### On the choice of share of Se replaced by S that gives CdSe (zinc blende) a desired mean nearest-neighbour distance

The question here is at which share of Se replaced by S the mean nearest-neighbour distance of CdSe (zinc blende) reaches 2.5595 Å, within 0.0060 Å, and calculations with PBEsol in Quantum ESPRESSO are used to answer it. At our disposal are runs at the settings 0, 25, 50, 75 and 100 % and at no others, and it is within this set that the answer has to be found.

Starting at 0 %, one obtains 2.6364 Å.
The search began at an end of the available settings, where the result proved too high. With every remaining option on the opposite side, the natural next step was 25 %, and it produced 2.5770 Å.
The last step went the right way but not far enough, so the next run goes further, to 50 %. It gives 2.5612 Å.
That is close enough to 2.5595 Å, so no further run is needed.